The mean nearest-neighbour distance of WMo3Si8 (C2/m) and the biaxial strain in the (001) plane needed to hit the target

I wanted to find the biaxial strain in the (001) plane at which WMo3Si8 (C2/m) has a mean nearest-neighbour distance of 2.5612 Å (tolerance 0.0020 Å), so I ran VASP 6.6.1 with PBEsol at several settings. I can't choose the setting freely. The runs can be done at -1.6, -0.8, 0, +0.8 and +1.6 % and at no other values.

Starting at +0.8 %, I got a value of 2.5974 Å. The last result was too high, and since stretching a crystal usually moves its atoms apart, -0.8 % was the sensible next setting. That run gave 2.5737 Å.

A straight line through the last two runs reaches the target at about -1.64 %. The nearest setting I could use was -1.6 %, and it gave 2.5600 Å. That does it: -1.6 %, with a value of 2.5600 Å, found in three runs.